Using r2SCAN in VASP, we look for the share of N replaced by As that brings the band gap of GaN (wurtzite) to 1.136 eV, with a tolerance of 0.070 eV. The available settings are limited to 0, 16.7, 66.7 and 100 %.

The first run, at 0 %, gives 2.301 eV. The value from the first run, made at one end of the range of settings, is too high. The remaining candidates all lie on one side of it. Taking 16.7 % next, we get 1.401 eV.

Still short of the target, though closer. Going further, to 100 %, we obtain 0.933 eV. From a straight line through the previous two runs, the estimate is about 64 %. The next run is at 66.7 %, as near to it as we can get, giving 1.120 eV. That is within the tolerance, so the search ends here.

All the runs from this section are collected in the following table, in the order in which they were done.

| share replaced (%) | band gap (eV) |
|---|---|
| 0 | 2.301 |
| 16.7 | 1.401 |
| 100 | 0.933 |
| 66.7 | 1.120 |